Finding the biaxial strain in the (010) plane that gives MgZnO2 (Pm) a desired minimum direct gap

The aim here is to find the biaxial strain in the (010) plane at which MgZnO2 (Pm) has a minimum direct gap of 1.701 eV to within 0.003 eV. We address this with PBEsol in Quantum ESPRESSO 7.5. Runs are available at -1, 0, +1 and +2 % and at no other settings.

Beginning at +2 %, we find 1.552 eV.

Because the first run was already at a limit of the range and came out too low, the remaining choices all fall on one side. 0 % was next in line and produced 1.694 eV.

The result moved toward the target without reaching it, so the next run goes further, to -1 %. It yields 1.702 eV.

The run at -1 % gives 1.702 eV, which meets the target, so we stop here after three runs.

We list the complete sequence of runs below, from first to last.

| strain (%) | minimum direct gap (eV) |
|---|---|
| 2 | 1.552 |
| 0 | 1.694 |
| -1 | 1.702 |